Using rigid-ion Morse in LAMMPS, the strain along [010] under uniaxial stress was adjusted from run to run to bring the transverse strain of ZrO2 (P2_1/c) to 0.474 %, within 0.090 %. The available settings are limited to -1.5, -0.75, +0.75 and +1.5 %.

Starting at +1.5 %, the value obtained is −0.749 %.

The value so far is too low. Since a crystal that is stretched in one direction usually shrinks across it, the next run used −0.75 %, which gave 0.476 %. This is within the tolerance of the target, so the search ends here.